Finding the pressure that gives Cu3Ag3Sn2 (P4mm) a chosen mean nearest-neighbour distance

The aim here is to find the pressure at which Cu3Ag3Sn2 (P4mm) has a mean nearest-neighbour distance of 2.71 Å, within 0.01 Å. The mean nearest-neighbour distance was calculated with PBE in the unnamed code. The setting can take only the values 0, 2.5, 5 and 10 GPa, and no other values were available for the calculations.

Starting at 0 GPa, we obtain 2.78 Å. At this point the value is too high. It is known that pressure usually brings the atoms closer together. Following this, we chose 5 GPa, which gives 2.74 Å. Fitting a straight line to the last two points gives an estimate of about 8.8 GPa. The next run is at the nearest available setting, 10 GPa, and gives 2.71 Å. This is within the tolerance, so the search is complete.